Screening of crystals that contain nitrogen for a target mean nearest-neighbour distance

It was to be determined which of 13 crystals that contain nitrogen has a mean nearest-neighbour distance of 2.300 Å within 0.020 Å. Candidates were calculated one after the other using SIESTA at the PBEsol level.

The mean atomic mass was available for every candidate in advance and is tabulated below.

| candidate | structure | mean atomic mass (u) |
|---|---|---|
| CaCdAg4I2N2 | I4/mmm | 86.6 |
| InAlN2 | P3m1 | 42.5 |
| Ti2N2O | Cmc2_1 | 27.9 |
| Ti2Nb2CN3 | Cmmm | 41.9 |
| LuN2 | fluorite | 67.7 |
| Y3Ga2N5 | C2/m | 47.6 |
| Al2RuN3 | Pmmn | 32.8 |
| Mg2NF | I4_1/amd | 20.4 |
| MgGeN2 | R3m | 31.2 |
| Ga4PN3 | P-43m | 44.0 |
| KN3 | R-3m | 20.3 |
| Ti2N2O | Cc | 27.9 |
| TiCrN2 | P6_3/mmc | 32.0 |

In earlier results for crystals that contain nitrogen, candidates with a higher mean atomic mass mostly showed a larger mean nearest-neighbour distance as well. The search is directed accordingly.

A first calculation for Mg2NF gave 2.144 Å. Since the last result was too low, a candidate with a higher mean atomic mass was taken. For TiCrN2 (32.0 u), 2.062 Å was obtained. Against expectation, the value for TiCrN2 lies further from the target. Evidently the mean atomic mass does not determine the outcome alone. The search was continued. Since the last result was too low, a candidate with a higher mean atomic mass was taken. For Y3Ga2N5 (47.6 u), 2.122 Å was obtained. A result below the target was obtained, so LuN2 was selected, having a higher mean atomic mass of 67.7 u. The calculation gave 2.298 Å. The target of 2.300 Å is thus met within the tolerance, and the search is concluded after four runs.